The minimum direct gap of films with (11-20) faces that contain nitrogen and the search for a given value

I searched 12 films with (11-20) faces that contain nitrogen for a minimum direct gap of 0.390 eV, allowing 0.060 eV. The calculations were made with PBE in the unnamed code, one candidate after another. For each candidate, the mean nearest-neighbour distance has been calculated previously and is given in the following table.

| candidate | crystal structure | film | mean nearest-neighbour distance (Å) |
|---|---|---|---|
| AlGaAsN(11-20) | P3m1 | 9.0 Å | 2.028 |
| AlInSbN(11-20) | P3m1 | 3.9 Å | 2.080 |
| AlN(11-20) | P6_3/mmc | 6.6 Å | 1.884 |
| YAl6In2N9(11-20) | – | 10 Å, Y at the surface | 1.914 |
| Ga2In2AsPN2(11-20) | – | 7 Å, P at the surface | 2.168 |
| In5As4N(11-20) | R3m | 6.3 Å | 2.508 |
| MgGeN2(11-20) | P3m1 | 9.7 Å | 1.870 |
| Al2PN(11-20) | P3m1 | 15.7 Å | 2.003 |
| BN(11-20) | wurtzite | 10.2 Å | 1.516 |
| YScInN3(11-20) | P3m1 | 5.0 Å | 2.146 |
| AlGaIn2N4(11-20) | P3m1 | 6.7 Å | 1.938 |
| AlGaPN(11-20) | R3m | 3.5 Å | 1.904 |

To choose the next candidate, I relied on earlier results for films with (11-20) faces that contain nitrogen: those with a larger mean nearest-neighbour distance mostly show a smaller minimum direct gap.

1. The first calculation, for AlN(11-20), gave 1.987 eV.
2. Since this exceeds the target, I turned to a crystal with a larger mean nearest-neighbour distance, namely Ga2In2AsPN2(11-20) (2.168 Å), and obtained 0.448 eV.

The search can stop here, as this crystal matches the target value, 0.390 eV.